Setting the volume per atom of TaN (P-62m) by varying the biaxial strain in the (0001) plane

At which biaxial strain in the (0001) plane does the volume per atom of TaN (P-62m) come to 11.08 Å³, within 0.02 Å³? This is determined with PBEsol in GPAW. No settings other than -3, -2, -1 and 0 % were considered in the runs.

A first run at 0 % gives 11.24 Å³. So far the value is too high. -1 % is tried next, since stretching a crystal usually gives it more volume. It gives 11.07 Å³. This result lies within the tolerance, so no further runs are made.